### A screen of sheets that contain iodine for a chosen band gap

This search asks which of 9 sheets that contain iodine reaches a band gap of 0.5 eV, within 0.1 eV. The band gap is computed for a single candidate at each step, with PBE+D3(BJ) in GPAW. Earlier work has given us the mean nearest-neighbour distance for all candidates, shown in the following table.

| candidate | form | mean nearest-neighbour distance (Å) |
|---|---|---|
| IrAsI | single layer | 2.5665 |
| Hg2PI | 2 layers | 2.6197 |
| AgI | 3 layers | 2.8959 |
| ZrTiI2N2 | single layer | 2.3378 |
| ZrPI | 3 layers | 2.6959 |
| Tl2Pt4Bi3I3 | 2 layers | 2.7639 |
| YCI | 2 layers | 2.2446 |
| AsI3 | single layer | 2.8715 |
| Zn2PI | 2 layers | 2.4062 |

Earlier results for sheets that contain iodine show that those with a larger mean nearest-neighbour distance mostly have a larger band gap. We use this to guide the choice.

We start with Zn2PI, whose band gap comes out as 1.0 eV. That is too high, so the next candidate should have a smaller mean nearest-neighbour distance: YCI, with 2.2446 Å. It gives 0.0 eV. A linear estimate from the last two results points to a mean nearest-neighbour distance near 2.3254 Å. Among those left, ZrTiI2N2 is closest with 2.3378 Å, and its result is 0.5 eV. With this result within the tolerance, we have found our crystal after three runs in total.